At what pressure does the lattice parameter c of AgAsSe2 (R-3m) reach 19.535 Å, to within 0.010 Å? We answer this with calculations using r2SCAN in the unnamed code. The settings at which a run can be made are 0, 0.5, 1, 1.5 and 2 GPa, and none besides.

Starting at 0 GPa, the result is 19.595 Å. Our value is too high at this stage. Since pressure usually shortens the lattice parameters, the next setting to try is 1 GPa, and it gives 19.484 Å. Drawing a straight line through the two most recent results, we expect the target near 0.54 GPa. We therefore run at 0.5 GPa, the closest setting to hand, and obtain 19.541 Å. That result is close enough to the target of 19.535 Å, and the search ends after three runs.